Exercise: at which biaxial strain in the (0001) plane does the volume per atom of HfSiC2 (R3m) reach 13.325 Å³, within 0.040 Å³? We answer this with PBEsol calculations in VASP 6.6.1. Consider only -2, -1, 0, +1 and +2 %, since runs at any other setting are not possible here.

A first calculation at -1 % gives 12.774 Å³. The current result is too low. It is known that stretching a crystal usually gives it more volume. The search therefore moves to 0 %, which gives 12.964 Å³. From the last two runs, a linear estimate gives +1.9 %. The run at the nearest setting, +2 %, yields 13.340 Å³. This lies within the tolerance, and the search ends.